A crystal with a chosen volume per atom, picked from crystals that contain zinc

Question: which of 10 crystals that contain zinc has a volume per atom of 22.90 Å³, within 0.70 Å³? The volume per atom is calculated with MACE-MPA-0+D3(BJ) in MACE, one candidate at a time.

Known mean atomic mass for each candidate:

```
candidate           mean atomic mass (u)
MgZnCl4 (P2/m)                      38.6
Zn2Cd2Te3Se (Fmm2)                 102.2
MgZnO2 (Pmma)                       30.4
Mg2Zn4Se5S (P3m1)                   61.4
Zn2AsI (P3m1)                       83.1
MgZn2GaInO6 (Pm)                    39.6
Zn5HgS6 (P3m1)                      60.0
Zn2CdHgSe2S2 (Pm)                   83.2
Zn3CdTe4 (P-43m)                   102.4
Zn2SiO4 (I-42d)                     31.8
```

Trend for crystals that contain zinc: higher mean atomic mass, mostly larger volume per atom. Used to guide the search.

1. Run 1 is MgZnCl4. Its volume per atom comes out as 21.88 Å³.
2. That is too low. So the next candidate has a higher mean atomic mass: MgZn2GaInO6, with 39.6 u. It gives 12.11 Å³.
3. For MgZn2GaInO6, the value moved the wrong way. The mean atomic mass is not the only factor. The search goes on. To bring the value up, Zn2AsI is chosen for its higher mean atomic mass (83.1 u). Result: 27.69 Å³.
4. A straight line through the last two results puts the target at a mean atomic mass of about 69.7 u. Of the candidates left, Mg2Zn4Se5S comes nearest, with 61.4 u. It gives 23.36 Å³.

That matches 22.90 Å³. Search done after four runs.